## Finding the share of Nb replaced by Ta that gives Hf4Nb3C7 (C2/m) a wanted formation energy

The task: find the share of Nb replaced by Ta at which Hf4Nb3C7 (C2/m) has a formation energy of −0.980 eV/atom, to within 0.004 eV/atom. Each run is a rev-vdW-DF2 calculation in CP2K. Only the settings 0, 33.3, 66.7 and 100 % are available for runs.

A first run at 66.7 % gives −1.005 eV/atom. The value is too low. With only one run we cannot yet tell which direction raises it, so a second run follows at 0 %: −0.950 eV/atom. A linear estimate from the last two runs points to about 36 %, so we run at 33.3 %, the closest setting, and get −0.978 eV/atom. This meets the target within the tolerance, and the search ends.